We are given 13 tin-doped crystals. We look for one whose substitution energy equals 0.69 eV to within 0.10 eV. Each candidate is calculated separately with PBEsol in VASP. The table lists the change in volume per atom of each candidate. These values come from earlier calculations.

| candidate | crystal structure | defect | change in volume (%) |
|---|---|---|---|
| Ga4AsP3 | R3m | Sn-doped, cell of 32 atoms | 2.4 |
| Sc2Sb2Te5Se | Cm | Sn-doped, cell of 30 atoms | 3.7 |
| Ga2InN3 | P6_3mc | Sn-doped, cell of 36 atoms | 2.4 |
| Li3Al2 | R-3m | Sn-doped, +1% biaxial strain in the (0001) plane, cell of 35 atoms | 0.4 |
| Al2InAs3 | P3m1 | Sn-doped, −1% biaxial strain in the (0001) plane, cell of 24 atoms | 1.3 |
| GaIn5N6 | P31m | Sn-doped, cell of 36 atoms | 0.4 |
| V3Al3N8 | R3 | Sn-doped, cell of 28 atoms | 2.7 |
| MnGa2S4 | I-4 | Sn-doped, cell of 35 atoms | 1.8 |
| AlBiO3 | R3c | Sn-doped, cell of 40 atoms | −0.4 |
| HfPdSi | Pnma | Sn-doped, cell of 24 atoms | 2.6 |
| Al2GaSb3 | P3m1 | Sn-doped, cell of 24 atoms | 0.1 |
| AlInAs2 | P-4m2 | Sn-doped, cell of 32 atoms | 1.6 |
| Al4CuRu | R-3m | Sn-doped, cell of 24 atoms | 1.1 |

Among tin-doped crystals, a larger change in volume per atom mostly goes with a higher substitution energy. This is known from earlier results. It helps us choose the next candidate. The first candidate is Sn-doped Sc2Sb2Te5Se. Its substitution energy comes out as 2.67 eV. That value is too high. A smaller change in volume per atom should help, so we try Sn-doped Al2InAs3 (1.3 %). The result is 1.47 eV. A straight line through the last two results puts the target at a change in volume per atom of about −0.3 %. Of the remaining crystals, Sn-doped AlBiO3 comes nearest, with −0.4 %. It gives 0.67 eV. This is within the tolerance. So this crystal is the one we were looking for.